For MgRu6As2P2 (Amm2), the question is which biaxial strain in the (001) plane brings the volume per atom to 14.115 Å³, within 0.020 Å³. This is answered by calculations with PET-MAD-S 1.6 in UPET. Runs are limited to -1, 0, +1 and +2 %, and no intermediate settings are available.

A first calculation is made at +2 % and gives 14.575 Å³. Physically, stretching a crystal usually gives it more volume. As the value so far is too high, the next run was made with 0 %, which yields 14.265 Å³.

The last two results define a straight line that meets the target at about −1.0 %. At −1 %, the nearest setting available, the value is 14.109 Å³. With this, the target of 14.115 Å³ is met within the tolerance, and the search stops here.